Locating a target value of bulk modulus among crystals of three elements

The aim of this search is to identify, among 14 crystals of three elements, one whose bulk modulus equals 153 GPa to within 7 GPa. Each candidate was calculated individually with MACE at the MACE-MPA-0+D3(BJ) level. The table below gives the formation energy of each candidate, taken from earlier calculations.

\begin{tabular}{lrr}
\hline
candidate & structure & formation energy (eV/atom) \\
\hline
ZrGeO4 & I-4m2 & -2.5901 \\
In8SeS7 & R3m & -0.5967 \\
GeSn2Se6 & P-31m & -0.3303 \\
MgZn4O5 & R3m & -1.8224 \\
SiGeO4 & Cmmm & -2.3818 \\
Zn3Te2S & Cmc2\_1 & -0.5305 \\
ScInN2 & Fd-3m & -0.9716 \\
Ti2Sn3S10 & C2/m & -0.8603 \\
Sn5Se2S8 & P-3m1 & -0.5172 \\
SiGeP2 & Cm & -0.0753 \\
TaCuO3 & R-3c & -2.1463 \\
HfSnO4 & Pmn2\_1 & -2.8377 \\
Cd4HgSe5 & P6\_3mc & -0.5025 \\
ZrSnS4 & Imma & -1.0461 \\
\hline
\end{tabular}

The choice of the next candidate draws on earlier results for crystals of three elements, in which a higher formation energy was mostly accompanied by a lower bulk modulus.

1. The first calculation, for In8SeS7, yields a bulk modulus of 37 GPa.
2. This is too low, so a crystal with a lower formation energy was chosen next: TaCuO3, with a formation energy of -2.1463 eV/atom. It gives 216 GPa.
3. Joining the last two points by a straight line suggests a formation energy of roughly -1.6009 eV/atom. We therefore calculated MgZn4O5 (-1.8224 eV/atom), the closest of those left, obtaining 136 GPa.

Although the rule guiding the search, combined with the results of three runs, indicates that the desired crystal should have a formation energy of between -2.1463 eV/atom and -1.8224 eV/atom, none of the candidates still to be tried lies in that range, and the search therefore ends here. The value closest to the target of 153 GPa was 136 GPa, for MgZn4O5.